### Progress report: biaxial strain in the (001) plane and the in-plane stress of InP (zinc blende)

For InP (zinc blende), I want to know at which biaxial strain in the (001) plane the in-plane stress equals −1.222 GPa to within 0.200 GPa. I run VASP with rev-vdW-DF2 at a series of settings to find out. For this question I am limited to the settings -2, -1, +1 and +2 %, and I cannot place runs between them.

My first calculation was at −1 %. The result is −0.862 GPa. The value so far was too high. Since more stretching needs more tensile stress, I moved to −2 %, on the side this points to, and obtained −1.779 GPa. The search stops here without success. Between the neighbouring settings −2 % and −1 %, the result passes the target of −1.222 GPa, but neither of them comes within the tolerance. Of the two, −1 % is closer, giving −0.862 GPa. Linear interpolation between their results puts the target at about −1.4 %.